Search among crystals that contain molybdenum for a target maximum zone-centre phonon frequency without LO shift

Sought: a crystal among 10 crystals that contain molybdenum whose maximum zone-centre phonon frequency without LO shift is 1495.2 cm⁻¹, within 20.0 cm⁻¹. The maximum zone-centre phonon frequency without LO shift is obtained with PET-OMAD-S in UPET 0.3.1, for one candidate at a time. Known values of the mean atomic mass for the candidates are given in the following table.

```
candidate    structure  mean atomic mass (u)
TiAl6Mo           C2/m                 38.21
Nb3WMo3            R3m                107.20
NbMo3N4           Cmmm                 54.60
Ta2WMo2C5         P3m1                 79.77
InMo6As           Pm-3                 95.68
NbMo3             Cmmm                 95.19
Ti2Ru3MoSi3       Amm2                 64.35
TaMo3N4           C2/m                 65.60
TaMoSi2Ge2          Cm                 79.72
CaMgMo2N6           Cm                 34.03
```

Earlier results for crystals that contain molybdenum show that those with a higher mean atomic mass mostly have a lower maximum zone-centre phonon frequency without LO shift. This was used to guide the choice of candidates.

Nb3WMo3 is calculated first. A maximum zone-centre phonon frequency without LO shift of 233.1 cm⁻¹ is obtained. The last value lies below the target. Moving to a lower mean atomic mass, CaMgMo2N6 (34.03 u) is calculated, and 1493.7 cm⁻¹ is obtained. The target 1495.2 cm⁻¹ is thereby met, so this crystal was taken as the one looked for.